**Which biaxial strain in the (100) plane brings MnFe2Ni3 (C2/m) to the target maximum atomic spin moment?**

This part looks for the biaxial strain in the (100) plane that gives MnFe2Ni3 (C2/m) a maximum atomic spin moment of 2.66 μB, within 0.01 μB. All runs use BLYP in SIESTA. Before these calculations, all structures were relaxed with PBEsol. The settings we can compute are limited to -1.5, -1, -0.5 and 0 %.

We start at 0 %, which gives 2.75 μB. A first run at the outermost setting gave a value that was too high. The only way to go from there is toward the other end, so we tried -0.5 % next and got 2.72 μB. A straight line through the last two runs reaches the target at about -1.50 %. The nearest available setting is -1.5 %, which gives 2.66 μB. That falls within the tolerance, which finishes the search after three runs.

For reference, here are all the runs described above, in the order we made them.

| strain (%) | max. spin moment of an atom (μB) |
|---|---|
| 0 | 2.75 |
| -0.5 | 2.72 |
| -1.5 | 2.66 |